I wanted to find the biaxial strain in the (100) plane at which the mean nearest-neighbour distance of VSi2 (Fddd) reaches 2.4362 Å, within 0.0010 Å, using r2SCAN+rVV10 calculations in VASP 6.6.1. Calculations can be carried out at -1.5, -1, -0.5 and 0 % and at no other setting.

The first run, at 0 %, gave 2.4529 Å.

At this point the result is too high. I know that stretching a crystal usually moves its atoms apart, so the next setting to try is −1 %. It gave 2.4368 Å.

The result lies within the tolerance of the target, so no further runs are needed.